The exercise asked at which biaxial strain in the (0001) plane the in-plane stress of PdRuSi4 (R-3m) reached 1.079 GPa, within 0.100 GPa. Calculations with PBE in VASP 6.6.1 were used to answer it. Only -1, -0.5, +0.5 and +1 % were open to calculation, so the answer had to be chosen from among these values.

The first run, at -0.5 %, gave -0.909 GPa.

Given a value that was too low, and given that more stretching needs more tensile stress, the search moved to +1 %. The calculation returned 1.022 GPa.

This fell within the tolerance, so the search was complete after two runs.